The volume per atom of Zr2HfO6 (I4/mmm) was to be brought to 10.87 Å³, within 0.01 Å³, by choice of the pressure. The runs used PET-OMat-S in UPET. No runs were possible between or beyond the listed settings, which were 0, 1.5, 3, 4.5 and 6 GPa.

The first run, at 1.5 GPa, gave 11.00 Å³. Because pressure lowers the volume per atom and the value so far was too high, the setting 3 GPa was tried next. It gave 10.93 Å³. The last two runs, joined by a straight line, met the target near 4.3 GPa. The next run used 4.5 GPa, as near as was available, and gave 10.87 Å³. With this the target was reached within the tolerance. The search took three runs in total.